### Picking a crystal by longitudinal speed of sound among crystals that contain carbon

We search 11 crystals that contain carbon for a longitudinal speed of sound of 6.71 km/s, within 0.10 km/s, using PET-OMat-S calculations in UPET, one candidate after another.

Known from earlier calculations, the volume per atom of each candidate is given in the following table.

<table>
<tr><th>candidate</th><th>structure</th><th>volume per atom (Å³)</th></tr>
<tr><td>NbMo2CN2</td><td>P3m1</td><td>10.6</td></tr>
<tr><td>Ti2MoCN2</td><td>I4mm</td><td>10.0</td></tr>
<tr><td>Cr4GaSiC2</td><td>P-6m2</td><td>10.9</td></tr>
<tr><td>YNbCS</td><td>R3m</td><td>16.0</td></tr>
<tr><td>Zr2VC</td><td>P6_3/mmc</td><td>16.3</td></tr>
<tr><td>TaSi4C5</td><td>R3m</td><td>11.2</td></tr>
<tr><td>Ta6AlSiC4</td><td>P-6m2</td><td>13.2</td></tr>
<tr><td>Hf4Cr2CN</td><td>P-3m1</td><td>15.6</td></tr>
<tr><td>Ta2NbC3</td><td>Immm</td><td>11.3</td></tr>
<tr><td>MoGeSnC</td><td>Pmm2</td><td>19.4</td></tr>
<tr><td>NbMoCN</td><td>P4/mmm</td><td>10.7</td></tr>
</table>

In earlier results for crystals that contain carbon, crystals with a larger volume per atom mostly show a lower longitudinal speed of sound. That is the rule used here to select candidates.

First, Ti2MoCN2 is calculated, giving 8.52 km/s. That is too high, so the next candidate should have a larger volume per atom: Ta6AlSiC4, with 13.2 Å³. It gives 5.77 km/s. Taking a straight line through the last two points, the target falls at a volume per atom of about 12.1 Å³. Nearest among the rest is Ta2NbC3 at 11.3 Å³, giving 6.69 km/s. The search among the candidates therefore ends with this crystal, whose result lies within the tolerance.